Locating a prescribed effective electron mass within crystals of space group Amm2 that contain oxygen

Which of 11 crystals of space group Amm2 that contain oxygen has an effective electron mass of 0.164 mₑ, within 0.030 mₑ? The effective electron mass is calculated with r2SCAN in VASP, one candidate at a time. Previous calculations provide the following band gap for the candidates.

```
candidate,band gap (eV)
SnPbBiSbCl2O4,2.43
Ca8Bi3SbO2,1.23
SrTi2PbO6,2.61
Zr2HfGeO8,3.18
Zn3CdO4,0.73
BaTi2SnO6,1.98
SrCa2Ti3O9,2.49
Zr3HfO8,4.68
MgSiSb2O8,1.61
Sr2NbBiO6,3.65
MgCdS2O8,4.59
```

For crystals of space group Amm2 that contain oxygen, earlier results link a larger band gap to a larger effective electron mass in most cases. Candidates are chosen with this in mind. First, SnPbBiSbCl2O4 is calculated. Result: 0.442 mₑ. This is too high, so the next candidate has a smaller band gap: Ca8Bi3SbO2, with 1.23 eV. It gives 0.240 mₑ. The last two results define a straight line that reaches the target at a band gap of about 0.78 eV. The next candidate, Zn3CdO4 (0.73 eV), gives 0.159 mₑ. With this result inside the tolerance, the crystal is identified and the search is complete after three runs.